Tuning the formation energy of Lu3TaO7 (C222_1) by share of Lu replaced by Sc

Calculations with PBEsol, carried out in VASP, are used to find the share of Lu replaced by Sc that brings the formation energy of Lu3TaO7 (C222_1) to -3.37 eV/atom, within 0.01 eV/atom. Calculations are available only at the following settings: 0, 33.3, 66.7, 83.3 and 100 %.

The first run, at 0 %, gives -3.45 eV/atom. Too low a value at the very first setting, which lies at one end of the range, leaves settings on one side only. Of these, 66.7 % is tried next and gives -3.42 eV/atom. The last step went the right way but not far enough, so the next run goes further, to 100 %. It gives -3.37 eV/atom. The search is complete after three runs, since the result lies within the tolerance.